To find the biaxial strain in the (001) plane at which ScGa2InO6 (Cm) has a mean nearest-neighbour distance of 1.957 Å (within 0.001 Å), I ran a series of PBE calculations in VASP 6.6.1. Runs are possible at -1, 0, +1 and +2 % and at no other settings.

At 0 %, the calculation gives 1.954 Å. At this point the result is too low. It is known that stretching a crystal usually moves its atoms apart, so the search moves to +2 %. This gives 1.961 Å. A straight line through the last two runs reaches the target at about +0.9 %. The nearest available setting is +1 %, which gave 1.957 Å. This meets the target within the tolerance. The search is complete after three runs.